Among 8 crystals of three elements, the one with a basal-plane thermal expansion coefficient at 300 K of 42 ×10⁻⁶/K, within 1 ×10⁻⁶/K, is sought. The basal-plane thermal expansion coefficient at 300 K is calculated with PET-OMAD-S in UPET for one candidate at a time.

The following table lists the Debye temperature of every candidate, as known from earlier calculations.

| candidate | elastic Debye temperature (K) |
|---|---|
| ZrTaN2 (P-3m1) | 568.34 |
| SrCu2Se2 (I4/mmm) | 242.00 |
| Ni3Pb2S2 (R-3m) | 212.51 |
| K2HgO2 (I4/mmm) | 208.38 |
| KCdBi (P4/nmm) | 142.25 |
| GaAlAs2 (P3m1) | 329.40 |
| RbTlO2 (R-3m) | 249.03 |
| RbLiSe (P4/nmm) | 221.70 |

The choice of candidates is guided by earlier results for crystals of three elements, in which a higher Debye temperature mostly goes with a smaller basal-plane thermal expansion coefficient at 300 K.

The search starts with RbLiSe, which gives 36 ×10⁻⁶/K. This result is below the target, so a crystal with a lower Debye temperature is taken next: KCdBi, whose Debye temperature is 142.25 K. It gives 42 ×10⁻⁶/K. The target is thereby met within the tolerance, and this crystal is taken as the one looked for.